We calculate the mean nearest-neighbour distance of 13 crystals that contain arsenic one after another, with PBE+D3(BJ) in VASP, until one lands within 0.02 Å of 2.56 Å.

Already known for each candidate is the mean atomic mass, listed here:

| candidate | structure | mean atomic mass (u) |
|---|---|---|
| Ga4As3P | P-43m | 66.8 |
| LiAsI4 | C2/m | 98.2 |
| InAs | zinc blende | 94.9 |
| Bi4AsTe4Cl | C2/m | 145.7 |
| InB6As7 | Fmm2 | 50.3 |
| Ca6As3Br2Cl | P31m | 55.0 |
| ScAsTe2Se2 | P-6m2 | 88.8 |
| GaAs | Pa-3 | 72.3 |
| ZnCdAsCl | R3m | 72.0 |
| SbAsS2I2 | Pmc2_1 | 85.8 |
| Al2GaAs3 | I-4m2 | 58.1 |
| MgZnAsI | P3m1 | 72.9 |
| InAs | P4/nmm | 94.9 |

In crystals that contain arsenic, a higher mean atomic mass usually comes with a larger mean nearest-neighbour distance, according to earlier results. The search relies on this.

The first candidate is InB6As7, with a mean nearest-neighbour distance of 1.99 Å.

The result stays under the target. The next candidate, InAs (zinc blende), has a higher mean atomic mass (94.9 u) and gives 2.65 Å.

The last two results, joined by a straight line, call for a mean atomic mass near 88.8 u. Among the candidates left, ScAsTe2Se2 at 88.8 u comes nearest and gives 2.79 Å.

The rule of thumb fails for ScAsTe2Se2, whose result lies further from the target. Other factors than the mean atomic mass matter too. Since the value is too high, we choose Ga4As3P, whose mean atomic mass is lower at 66.8 u. Its result is 2.41 Å.

A straight line through the last two results puts the target at a mean atomic mass of about 75.5 u. Of the remaining candidates, MgZnAsI comes closest (72.9 u) and gives 2.56 Å.

The value falls within the tolerance, which makes this the crystal the search looks for.